We search for the strain along [001] under uniaxial stress that brings the density of GePb4C3 (Amm2) to 8.573 g/cm³, with a tolerance of 0.006 g/cm³. Each run uses PET-OMat-S in UPET 0.3.1. Only the settings -2, -1, 0, +1 and +2 % are available for runs.

The search begins at 0 %, with a result of 8.608 g/cm³.

It is known that stretching a crystal usually lowers its density. The value so far is too high, so the next run uses +1 %, with a result of 8.577 g/cm³.

This meets the target of 8.573 g/cm³ within the tolerance, and the search stops.